For HfTiSiC (R3m), the biaxial strain in the (0001) plane is varied until the volume per atom comes to 14.72 Å³, within 0.03 Å³. The calculations use CHGNet 0.3.0 in the chgnet package. The available settings are 0, +1.5, +3 and +4.5 %, and runs at any other setting are not possible.

The search begins at 0 %, which gives 14.48 Å³.

Because stretching a crystal usually gives it more volume, a value that is too low calls for a move toward +3 %. That run gives 14.88 Å³.

A straight line through the last two runs reaches the target at about +1.8 %. The nearest available setting is +1.5 %, which gives 14.70 Å³.

This matches the target within tolerance. Three runs in total.